To find which of 14 films that contain germanium reaches an ionisation energy of 7.79 eV to within 0.20 eV, candidates were calculated in turn using HSE06@PBE as implemented in GPAW 26.7.0. The underlying structures are those obtained from an earlier relaxation with r2SCAN.

The candidates and their band gap, as known from earlier calculations, are set out below.

| candidate | crystal structure | film | band gap (eV) |
|---|---|---|---|
| ZrSiGe2O8(010) | Cmmm | 9.6 Å | 3.84 |
| Si3Ge2Sn(11-20) | P3m1 | 6.0 Å, H-capped | 2.10 |
| GeSn2Te2Se(11-20) | P3m1 | 8.5 Å | 1.13 |
| Ge2SnTe2Se(11-20) | P3m1 | 8.4 Å | 1.14 |
| Si4GeSn(11-20) | P3m1 | 8.1 Å, H-capped | 1.79 |
| Si2Ge2Br(0001) | – | 13 Å, H-capped, Br at the surface | 1.07 |
| Si3Ge(010) | Pmc2_1 | 20.1 Å, H-capped | 1.19 |
| GeTe(11-20) | R3m | 6.3 Å | 1.05 |
| Si2Ge(010) | Imm2 | 11.7 Å, H-capped | 1.55 |
| HfGeO4(100) | Cmmm | 9.7 Å | 2.43 |
| Al4GeO8(001) | C2/m | 22.7 Å | 3.99 |
| GeSnSe2(110) | Cmc2_1 | 12.5 Å | 1.55 |
| GeSnO4(100) | P-42_1m | 6.9 Å | 3.40 |
| CsGeBr2Cl(010) | Cm | 12.0 Å | 3.45 |

Among films that contain germanium, a larger band gap has in earlier results mostly gone with a higher ionisation energy, which served as a guide in choosing the next candidate.

The first candidate is Si4GeSn(11-20), whose ionisation energy comes out as 5.00 eV.

Too low a value calls for a larger band gap, so CsGeBr2Cl(010), with 3.45 eV, follows and gives 6.26 eV.

This is too low, so a crystal with a larger band gap is taken next: Al4GeO8(001), with a band gap of 3.99 eV. It gives 7.89 eV.

Its result meets the target of 7.79 eV within the tolerance, which identifies it as the crystal sought.